### Search over share of Sn replaced by Zr for a target lattice parameter c of SnO2 (rutile)

Target: a lattice parameter c of 3.293 Å for SnO2 (rutile), within 0.003 Å. Parameter: share of Sn replaced by Zr. Method: MACE-MPA-0 in MACE. Runs are limited to 0, 25, 50, 75 and 100 %.

Run 1 at 75 % gives 3.288 Å. As the value is too low and one run gives no direction, a second calculation is performed at 50 %, with the result 3.283 Å. The result moved away from the target. A run on the opposite side, at 100 %, yields 3.295 Å. The result is within the tolerance, so no further runs are needed. Total: three runs.